Locating a specified maximum atomic spin moment among films that contain palladium

This memo records a search among 10 films that contain palladium for a maximum atomic spin moment of 0.918 μB within 0.100 μB, calculating one candidate at a time with r2SCAN in the unnamed code. Structural relaxation was done separately, with PBEsol, prior to these calculations.

Density of states near the Fermi level for each candidate, from earlier calculations:

\begin{tabular}{lrrr}
\hline
candidate & crystal structure & film & DOS within 0.2 eV of the Fermi level (states/eV per atom) \\
\hline
Fe2Ni3PdB3(010) & – & 8 Å, Pd at the surface & 0.508 \\
Fe3CoNiPd(010) & Cm & 7.2 Å & 0.758 \\
CoNiPd2(110) & Pmm2 & 8.5 Å & 0.929 \\
Ni5Cu2Pd3(110) & – & 9 Å, Cu at the surface & 1.124 \\
Co2Pd4Si3(010) & Amm2 & 20.6 Å & 0.447 \\
MnFePdSi(110) & F-43m & 4.1 Å & 0.576 \\
Ni5Pd(100) & – & 8 Å, Ni at the surface & 1.023 \\
Co4Pd3(100) & C2/m & 15.6 Å & 0.816 \\
Mn2NiPd(110) & – & 8 Å, Mn at the surface & 0.539 \\
Th5Mn4Pd6Si10(100) & – & 10 Å, Mn at the surface & 0.541 \\
\hline
\end{tabular}

The choice of candidate follows a trend seen in earlier results for films that contain palladium. There, a higher density of states near the Fermi level mostly comes with a smaller maximum atomic spin moment.

The search starts with Mn2NiPd(110), which gives 3.997 μB. Since the value exceeds the target, Ni5Pd(100) is chosen next for its higher density of states near the Fermi level of 1.023 states/eV per atom. Result: 0.974 μB. This is the crystal sought, and the search ends.